We look for a minimum direct gap of 0.945 eV, within 0.100 eV, among 15 crystals of three elements. The minimum direct gap is calculated with LDA in CP2K 2026.2, one candidate at a time.

We already know the volume per atom of each candidate from earlier calculations:

| candidate | volume per atom (Å³) |
|---|---|
| Mg3SeS2 (I-4m2) | 23.545 |
| PTeI (P3m1) | 28.396 |
| Mg4TeSe3 (P3m1) | 27.598 |
| NaAlTe2 (I4/mcm) | 27.491 |
| ZnSiN2 (P2_1/c) | 10.571 |
| NaSi2N3 (Cmc2_1) | 10.346 |
| LaScO3 (cubic perovskite) | 12.751 |
| Ca3PCl3 (Pm-3m) | 24.686 |
| Si4Ge5Sn (I-4) | 21.712 |
| ScAl3N4 (Cm) | 11.027 |
| AlIn2As3 (I-4m2) | 25.710 |
| Zn5Te4S (R3m) | 25.565 |
| Ga5AsP4 (Imm2) | 20.183 |
| Mg2Zn3Se5 (R3m) | 23.356 |
| Cd4Te3Se (Pm) | 31.987 |

To choose, we use what earlier results show for crystals of three elements. Those with a larger volume per atom mostly have a smaller minimum direct gap.

The first candidate is Mg4TeSe3. Its minimum direct gap comes out as 1.394 eV.

We are above the target. So we look for a larger volume per atom. PTeI, at 28.396 Å³, gives 0.877 eV.

That is close enough to 0.945 eV. This crystal is the one we wanted.